To find which of 13 crystals that contain nitrogen has a band gap of 3.427 eV, within 0.100 eV, we run PBEsol calculations in ABINIT on one candidate at a time. The structures used here come from an earlier relaxation with PBE, a different method. The mean atomic mass of every candidate is already known:

```
candidate	structure	mean atomic mass (u)
ZrRuN2	R-3m	55.1
ScAl3N4	Pm	22.7
Si3N4	P6_3/m	20.0
Cr2WMoN4	P3m1	55.0
AlIn3N4	Pm	53.4
GaAlN2	R3m	31.2
Sc5Al3N8	Pm	26.1
ZnGeN2	P3m1	41.5
ScGaIn2N4	P3m1	50.0
GaInN2	P4/mmm	53.1
YSc2N3	I4/mmm	36.8
ZnIn4SnN6	Cm	60.6
Al3InN4	P3m1	31.5
```

In earlier results for crystals that contain nitrogen, the band gap mostly falls as the mean atomic mass rises, so a higher mean atomic mass points to a smaller band gap. This guides our choice. First comes Al3InN4: 1.328 eV. The result is below the target, so we move to a lower mean atomic mass. The crystal Si3N4, at 20.0 u, gives 4.120 eV. A straight line through the last two results puts the target at a mean atomic mass of about 22.9 u. Of the crystals left, ScAl3N4 (22.7 u) comes nearest, and it gives 3.407 eV. That is close enough to the target of 3.427 eV, so this crystal is the answer.